Question: at which strain along [11-20] under uniaxial stress does the band gap of LiTiSnBiO6 (R3) come to 3.53 eV, within 0.01 eV? I answer it with HSEsol calculations in the unnamed code. Structural relaxation was done separately, with r2SCAN. Runs are possible at 0, +0.75, +1.5 and +2.25 % only.

Starting point 0 %. Result: 3.41 eV. I started at one end of the available settings and the value was too low. Every remaining setting lies on one side. With +0.75 % the value is 3.46 eV.

A linear estimate gives about +1.80 %. I take +1.5 %, the nearest setting, and get 3.50 eV. From a straight line through the last two runs: about +2.06 %. Next run at +2.25 %, the closest I can use. Result: 3.53 eV. This is close enough to 3.53 eV. The search ends after four runs.